We want to find the pressure at which ScAl2BiO6 (I-42m) has a volume per atom of 10.279 Å³, give or take 0.020 Å³. To get there, we run MACE-MPA-0 in MACE. The runs are limited to 0, 2, 4 and 8 GPa, with nothing in between.

At 0 GPa, the result is 10.376 Å³. The value so far is too high, and we know that pressure lowers the volume per atom. That points us to 2 GPa, which gives 10.268 Å³.

So 2 GPa is the answer, with 10.268 Å³. That took two runs. For the record, interpolation between the runs puts exactly 10.279 Å³ at about 1.80 GPa.